Among 11 crystals of space group P-1, we look for one whose volume per atom equals 28.88 Å³, within 0.80 Å³, calculating one candidate after another with PBEsol in VASP. For all candidates, the mean atomic mass is available beforehand, as listed below.

```
candidate  mean atomic mass (u)
Nb                           93
Ge                           73
PtS2                         86
Rb                           85
MgCu2Br4                     67
Tl                          204
B                            11
SrSiH6                       15
BiS2                         91
Al2Cu                        39
TiTe2                       101
```

The search draws on earlier results for crystals of space group P-1, which show that a higher mean atomic mass mostly comes with a larger volume per atom. First, we calculate BiS2 and obtain 23.67 Å³. This is too low, so the next candidate has a higher mean atomic mass: TiTe2, at 101 u. It gives 25.39 Å³. To bring the result up toward the target, we choose a higher mean atomic mass: Tl with 204 u, giving 28.66 Å³. That identifies the crystal in question, which ends the search after three runs.